The strain along [0001] under uniaxial stress that brings the density of NiSb (NiAs type) to 9.01 g/cm³ ± 0.01 g/cm³ is sought, using LDA in CP2K. The available settings are limited to -2, -1, 0, +1 and +2 %. No other values can be run.

Starting at 0 % gives 9.04 g/cm³. The current value is too high, and stretching a crystal usually lowers its density. The search therefore moves to +1 %. The result there is 9.01 g/cm³. The target is met within the tolerance, which ends the search.